Target minimum direct gap for ZrO2 (P4_2/nmc) and the biaxial strain in the (100) plane that gets there

The question is at what biaxial strain in the (100) plane the minimum direct gap of ZrO2 (P4_2/nmc) reaches 4.99 eV, to within 0.01 eV. It is answered by calculations with mBJ in VASP 6.6.1. The geometries used here come from an earlier relaxation with PBE. Worth bearing in mind that runs are limited to -4.5, -3, -1.5 and 0 %.

A first calculation at -4.5 % comes out at 4.86 eV.

Value too low on the first run, at the limit of the range. With only one side left to try, -3 % is the obvious next step. It returns 4.96 eV.

The value moved towards the target without reaching it, so we go further, to -1.5 %, and get 4.99 eV.

That is within the tolerance of the target, so the search stops here after three runs.

Summary of the runs, in chronological order:

```
strain (%)	minimum direct gap (eV)
-4.5	4.86
-3	4.96
-1.5	4.99
```